**Matching a target band gap within a set of crystals that contain aluminium**

Our question is which of 14 crystals that contain aluminium has a band gap of 2.102 eV, allowing a tolerance of 0.200 eV. We calculate the band gap with mBJ in VASP, one candidate after another. The geometry of each crystal was taken from a previous relaxation, which used PBEsol as its method.

Before calculating anything, we collect the known mean atomic mass of every candidate in a table.

| candidate | structure | mean atomic mass (u) |
|---|---|---|
| LaAlO3 | Imma | 42.78 |
| Y2AlGaO6 | P-6m2 | 37.05 |
| InAlN2 | Cm | 42.45 |
| Al3P2N | Cmc2_1 | 26.15 |
| AlBN2 | Cm | 16.45 |
| YAlN2 | Pmmn | 35.98 |
| ScAlIn2N4 | P2/m | 44.70 |
| ScAlInN3 | C2/m | 38.13 |
| LaYAl2O6 | I-42m | 37.78 |
| LiAlO2 | R-3m | 16.48 |
| Al3Ga5In2N10 | Pm | 39.96 |
| AlGa3O6 | R-3 | 33.21 |
| Mg2AlGa3O8 | R-3m | 29.48 |
| AlIn2As3 | Cmc2_1 | 80.23 |

Earlier work on crystals that contain aluminium shows a trend that helps here, since a higher mean atomic mass tends to come with a smaller band gap. Following this trend, we can pick the next candidate more sensibly.

Our first choice is AlGa3O6. Its band gap turns out to be 5.352 eV. To bring the value down toward the target, we pick a crystal with a higher mean atomic mass, namely ScAlIn2N4 with 44.70 u. It yields 2.029 eV. Since this result falls within the tolerance, we have found the crystal that matches 2.102 eV, after two runs.